### A crystal of specified formation energy from crystals of space group Cm

Target: a formation energy of −0.663 eV/atom within 0.100 eV/atom, among 13 crystals of space group Cm. Each candidate is calculated in turn with r2SCAN in VASP.

Earlier calculations provide the mean nearest-neighbour distance of every candidate, listed below.

| candidate | mean nearest-neighbour distance (Å) |
|---|---|
| Al3Ga2InTe6 | 2.88 |
| Si3Ge2Pb3C4 | 2.08 |
| Mg3CdSe2S2 | 2.49 |
| AlGa3In2Sb3As3 | 2.55 |
| AlGa6InN8 | 1.94 |
| La3ScO6 | 2.21 |
| GeSnTe2 | 2.88 |
| KZrTiBiO6 | 2.01 |
| Al6Sb3AsP2 | 2.46 |
| AlGa3Sb4 | 2.66 |
| In4SbAsP2 | 2.60 |
| Ta4AsP3 | 2.54 |
| AlInAsP | 2.44 |

In earlier results for crystals of space group Cm, the formation energy is mostly higher where the mean nearest-neighbour distance is larger. Candidates are chosen accordingly.

1. Starting with Al3Ga2InTe6 gives −0.271 eV/atom.
2. This is too high, so a crystal with a smaller mean nearest-neighbour distance comes next: AlGa3Sb4, with 2.66 Å. It gives −0.224 eV/atom.
3. The result for AlGa3Sb4 moved away from the target, against the rule of thumb, so mean nearest-neighbour distance is not all that counts. The search goes on. To bring the value down, AlGa3In2Sb3As3 with a smaller mean nearest-neighbour distance (2.55 Å) is calculated next: −0.305 eV/atom.
4. The last two results, joined by a straight line, reach the target at a mean nearest-neighbour distance of about 2.06 Å. Of the remaining crystals, Si3Ge2Pb3C4 with 2.08 Å is closest. It gives 0.679 eV/atom.
5. The result for Si3Ge2Pb3C4 goes the wrong way, showing that mean nearest-neighbour distance is not all that counts. The search continues. To bring the value down, AlGa6InN8 with a smaller mean nearest-neighbour distance (1.94 Å) is calculated next: −0.707 eV/atom.

After five runs, AlGa6InN8 meets the target with −0.707 eV/atom.